## Search over biaxial strain in the (110) plane for a target minimum direct gap in SrF2 (fluorite)

This section determines the biaxial strain in the (110) plane at which SrF2 (fluorite) has a minimum direct gap of 7.13 eV, within 0.01 eV, using PBE in FLEUR. Before these calculations, all structures had been relaxed with PBEsol. Calculations can only be run at -1.6, -0.8, 0, +0.8 and +1.6 %.

With the first setting, +1.6 %, the value is 6.99 eV.

Because the opening run already used the outermost setting and came out too low, the search could move in one direction only. The next run used 0 %, with the result 7.13 eV.

That is close enough to 7.13 eV, so the search stops after two runs.